Which share of La replaced by Lu gives La2Zr2O7 (Fd-3m) the right density

We want to find the share of La replaced by Lu at which La2Zr2O7 (Fd-3m) has a density of 6.1 g/cm³, give or take 0.1 g/cm³. To get there, we run PBEsol in the unnamed code. The runs are limited to 0, 25, 50, 75 and 100 %, with nothing in between.

Starting at 50 %, we get 6.9 g/cm³. That's too high, and from one run we can't tell which way to go, so we try 0 %. It gives 6.1 g/cm³. This is close enough to 6.1 g/cm³, within the tolerance, so the search is done after two runs.